The question for this entry: at which biaxial strain in its plane does the ionisation energy of InS (single layer) reach 6.467 eV, within 0.010 eV? We answer it with PBEsol calculations in GPAW. Only -1.5, -0.75, 0, +0.75 and +1.5 % are available as settings for a run.

The first run, at +0.75 %, gives 6.369 eV.

That is too low, and a single run does not tell us which way to go, so we make a second run at -0.75 %. It gives 6.471 eV.

That is close enough to 6.467 eV to count, so the search ends after two runs.

If we interpolate between the runs, the setting for exactly 6.467 eV comes out near -0.691 %.